Search among crystals that contain osmium for a crystal with a given heat capacity at 300 K

Which of 10 crystals that contain osmium has a heat capacity at 300 K of 21.91 J/(K·mol of atoms) within 0.08 J/(K·mol of atoms)? The heat capacity at 300 K is calculated with PET-OMAD-S in UPET 0.3.1, one candidate at a time. The table gives the known mean atomic mass of each candidate.

| candidate | structure | mean atomic mass (u) |
|---|---|---|
| Al2Os | I4/mmm | 81 |
| Al8RuOs3 | Immm | 74 |
| ScOs2 | P6_3/mmc | 142 |
| Al2NiOs | P4/mmm | 76 |
| Al4Ru3Os | Im-3m | 75 |
| Al2RuOs | P4/mmm | 86 |
| HfOs | CsCl type | 184 |
| RuOsSi2 | P4/mmm | 87 |
| ZrTi2Os3 | P-3m1 | 126 |
| RuOs3Si4 | Im-3m | 98 |

The choice uses the trend found earlier for crystals that contain osmium: a higher mean atomic mass mostly comes with a higher heat capacity at 300 K.

The first candidate, Al4Ru3Os, gives 22.46 J/(K·mol of atoms). A lower mean atomic mass should lower the result, so Al8RuOs3 (74 u) is calculated next, giving 21.92 J/(K·mol of atoms). It is thus the crystal sought, identified after two runs.